### Finding the share of K replaced by Cs at which KI (rock salt) has the volume per atom we want

Here is the question. At which share of K replaced by Cs does the volume per atom of KI (rock salt) reach 48.692 Å³, within 0.700 Å³? We answer it with PET-OMAD-S calculations in UPET. Nothing between the listed points is computed. The available settings are 0, 25, 50, 75 and 100 %.

The search begins at 25 %, which gives 46.999 Å³.
The value is below the target. We do not yet know the direction, so the next run is at 50 %. That gives 50.311 Å³.
The target 48.692 Å³ is between two neighbouring settings, 25 % and 50 %. Each result is outside the tolerance. The closer of the two is 50 %, which gives 50.311 Å³. If we connect the two results with a straight line, it reaches the target at about 38 %.